There are 11 crystals of space group Pmm2 to choose from. The aim is a formation energy of -0.473 eV/atom, within 0.040 eV/atom. Candidates are calculated one after the other with PBEsol in the unnamed code.

The table below gives the mean nearest-neighbour distance of each candidate, taken from earlier calculations.

```
candidate     mean nearest-neighbour distance (Å)
Ag3Au                                      2.8436
NbMoN2                                     2.1871
Co5PdSi5Ge                                 2.3343
Ti2TaAl3Co6                                2.4700
In2Co3Pd3Bi2                               2.5280
Ba2TiSnO6                                  2.1268
CoNiPd2                                    2.5039
InCuSeS                                    2.3666
Ge2SnPb                                    2.6160
Zr3Cd2Ag3                                  2.9007
RuPbBi2O6                                  2.0639
```

The choice is guided by a trend. For crystals of space group Pmm2, those with a larger mean nearest-neighbour distance mostly show a higher formation energy.

1. We begin with Ti2TaAl3Co6. The result is -0.364 eV/atom.
2. The result lies above the target. We therefore turn to a crystal with a smaller mean nearest-neighbour distance: InCuSeS, at 2.3666 Å. Its value is -0.455 eV/atom.

With this result the target is met. The search ends here.